# Thickness of a film with (10-10) faces as a control on the ionisation energy of BP (wurtzite)

The task was to find the thickness of a film with (10-10) faces that brought the ionisation energy of BP (wurtzite) to 5.33 eV, within 0.03 eV. Calculations were done with LDA in VASP. Before these calculations, the crystal structures were relaxed with PBE. The search was limited to the settings for which runs were possible, namely 5.5, 8.3, 11.1 and 13.8 Å.

At 5.5 Å, the first result was 5.66 eV. Because the first run, at an extreme setting, already gave a value that was too high, the search could only move in one direction. 8.3 Å came next and gave 5.34 eV. The value was within the tolerance, which ended the search.